Setting the density of NiCu2Ag3Sn2 (Pmm2) through adjustment of the biaxial strain in the (010) plane

For NiCu2Ag3Sn2 (Pmm2), the biaxial strain in the (010) plane is sought at which the density equals 10.079 g/cm³ within 0.007 g/cm³. The search uses LDA as implemented in CP2K. The set of permitted settings is limited to -1.5, -1, -0.5 and 0 %, and any run must use one of these.

At 0 %, the starting point, the result is 10.026 g/cm³. It is known that stretching a crystal usually lowers its density. With the present value too low, the search therefore moves to -1 %, which returns 10.099 g/cm³. A straight line through the last two runs reaches the target at about -0.73 %. The nearest available setting is -0.5 %, which gives 10.065 g/cm³. Linear interpolation between the results for -1 % and -0.5 % reaches the target of 10.079 g/cm³ at about -0.71 %, which is not an available setting. Neither neighbour lies within tolerance, and the nearer result is that of -0.5 %, at 10.065 g/cm³.

The table below gives each of the runs described above, in the order in which they were completed.

```
strain (%)  density (g/cm³)
0                    10.026
-1                   10.099
-0.5                 10.065
```